### Finding the pressure that gives Al3Cu2Rh (Fmm2) a wanted density

We look for the pressure that brings the density of Al3Cu2Rh (Fmm2) to 6.21 g/cm³, allowing a deviation of 0.02 g/cm³. The runs are PET-OMat-S calculations carried out in UPET. Calculations are available only at 0, 2.5, 5 and 10 GPa, so the answer has to be chosen from among these settings.

The search opens with a run at 0 GPa, which gives 6.08 g/cm³. The result up to now is too low. It is known that pressure raises the density, so the setting should be changed in that sense, and we therefore try 2.5 GPa, obtaining 6.21 g/cm³. This meets the target of 6.21 g/cm³ within the tolerance, which ends the search.